Which of the crystals with the Heusler structure meets the Debye temperature requirement

Among 12 crystals with the Heusler structure, we look for one whose Debye temperature equals 231.81 K within 6.00 K. SevenNet calculates the Debye temperature at the SevenNet-l3i5 level for one candidate at a time.

Earlier calculations supply the mean nearest-neighbour distance for every candidate. The table collects these values.

```
candidate  mean nearest-neighbour distance (Å)
VAlFe2                                    2.47
ScTaFe2                                   2.66
Hf2NiRu                                   2.79
FeRu2Bi                                   2.75
Ru2SiAs                                   2.60
Ni2WSn                                    2.64
LuYCu2                                    2.97
CoRu2Sn                                   2.67
Ru2SiGe                                   2.59
ErYCu2                                    2.99
Cr2CoPb                                   2.71
TiAlRu2                                   2.64
```

For crystals with the Heusler structure, earlier results link a larger mean nearest-neighbour distance to a lower Debye temperature in most cases, and the search follows this trend.

The search begins with CoRu2Sn. Its Debye temperature comes out at 254.34 K. To bring the value down, we pick a crystal with a larger mean nearest-neighbour distance, Cr2CoPb at 2.71 Å. It gives 233.51 K. This crystal meets the target of 231.81 K, so the search ends after two runs.